This search uses PET-OMat-S in UPET to calculate the maximum zone-centre phonon frequency without LO shift of 14 crystals that contain zirconium, one at a time, until one comes to 507.3 cm⁻¹ within 20.0 cm⁻¹. Earlier calculations already give the volume per atom of each candidate:

| candidate | volume per atom (Å³) |
|---|---|
| ZrTiGe2 (Pmn2_1) | 17.7 |
| ErZrHf2 (Pmm2) | 24.2 |
| ZrRuN2 (R-3m) | 10.7 |
| ZrFe6Si6 (P6/mmm) | 12.3 |
| ZrHfN2 (P3m1) | 11.9 |
| ZrTaCu2 (Pmma) | 16.3 |
| ZrPt2Si3 (Pmc2_1) | 16.4 |
| ZrWC2 (P4/mmm) | 11.6 |
| ZrFePdSi2 (I-4m2) | 14.8 |
| ZrTa3Si2 (Fmm2) | 16.9 |
| ScZrHf2 (Pmm2) | 22.9 |
| Zr2TaNbN4 (P-6m2) | 11.4 |
| ZrTi3Nb2N6 (P3m1) | 10.5 |
| Li5Zr2 (R-3m) | 19.3 |

For crystals that contain zirconium, earlier data suggest the volume per atom and the maximum zone-centre phonon frequency without LO shift mostly move in opposite directions: a larger volume per atom usually means a lower maximum zone-centre phonon frequency without LO shift. This steers the search.

For the first candidate, ZrPt2Si3, the calculated maximum zone-centre phonon frequency without LO shift is 385.3 cm⁻¹.

That is too low, so a crystal with a smaller volume per atom is next: ZrFe6Si6, whose volume per atom is 12.3 Å³. It gives 472.6 cm⁻¹.

A linear estimate from the last two results points to a volume per atom of about 10.7 Å³. The closest remaining candidate is ZrRuN2 (10.7 Å³), which gives 595.4 cm⁻¹.

Joining the last two results with a straight line suggests a volume per atom near 11.8 Å³. Among those left, ZrHfN2 is nearest with 11.9 Å³. It comes out at 513.9 cm⁻¹.

This crystal meets the target, so the search is done.